Finding the biaxial strain in the (001) plane at which WO3 (P4/ncc) reaches a target band gap

At which biaxial strain in the (001) plane does the band gap of WO3 (P4/ncc) come to 1.46 eV, within 0.02 eV? This was determined from r2SCAN calculations in VASP. Only the settings -2, -1, 0 and +1 % are accessible in the present set of runs.

At +1 %, the initial calculation yields 1.29 eV. 0 % was tried next, because the first run, made at the end of the range of settings, gave a value that was too low and left candidates on one side only. It gave 1.45 eV. Since this result is within the tolerance, no further runs were needed. In total, the search took two runs.